The task: find the biaxial strain in the (010) plane at which TiTaSi2 (Cmmm) has a Fermi velocity of 4.484 ×10⁵ m/s, give or take 0.006 ×10⁵ m/s. Each trial is an LDA calculation run in the unnamed code. Only the settings -0.8, 0, +0.8 and +1.6 % are open to us, so we work with these.

As a starting point we take +0.8 %, which gives 4.516 ×10⁵ m/s. We are above the target and need a second point to find the direction. At 0 %, the result is 4.559 ×10⁵ m/s. Drawing a straight line through the last two points, we expect the target near +1.40 %. We run the closest setting, +1.6 %, and get 4.480 ×10⁵ m/s. The result falls within the tolerance, so the search is finished after three runs.